Which of the crystals that contain carbon has the wanted product of resistivity and mean free path

One candidate at a time, r2SCAN runs in the unnamed code look for a crystal among 15 crystals that contain carbon with a product of resistivity and mean free path of 15.810 ×10⁻¹⁶ Ω m², within 0.900 ×10⁻¹⁶ Ω m². Each candidate's volume per atom, taken from earlier calculations:

```
candidate	volume per atom (Å³)
ZrVC2 (R-3m)	10.889
Nb2MoCN2 (P-6m2)	10.786
ScC2 (P6/mmm)	8.355
TaNb2CN2 (P-6m2)	11.036
Ta3MoC2 (P3m1)	13.462
HfTaCN (R3m)	11.431
Zr2HfC3 (P-3m1)	12.880
Nb2VCN2 (I4/mmm)	10.410
TaSiC2 (P-6m2)	11.790
Zr2C (CdI2 type)	17.455
HfMoC (P3m1)	14.084
NbC (NiAs type)	11.219
Ti2AlC (R3m)	13.861
AlWC2 (P3m1)	12.602
Nb2C (CdI2 type)	14.121
```

Earlier results for crystals that contain carbon show that a larger volume per atom mostly goes with a larger product of resistivity and mean free path, which guides the choice. The first candidate, Nb2VCN2, gives 6.885 ×10⁻¹⁶ Ω m². To go up, the next choice is Zr2HfC3, whose volume per atom of 12.880 Å³ is larger. It gives 30.706 ×10⁻¹⁶ Ω m². The linear estimate from the last two results is a volume per atom of about 11.335 Å³. The closest remaining candidate is HfTaCN, at 11.431 Å³: 9.115 ×10⁻¹⁶ Ω m². Linear estimate: a volume per atom of about 11.880 Å³. Nearest remaining candidate TaSiC2 (11.790 Å³), result 8.957 ×10⁻¹⁶ Ω m². Against the rule of thumb, TaSiC2 lands further from the target. The volume per atom alone does not decide the result, and the search continues. Since the result falls short of the target, the next candidate is chosen with a larger volume per atom. This is AlWC2, with a volume per atom of 12.602 Å³, and its calculation yields 15.842 ×10⁻¹⁶ Ω m². This is the crystal that was wanted, and the search ends.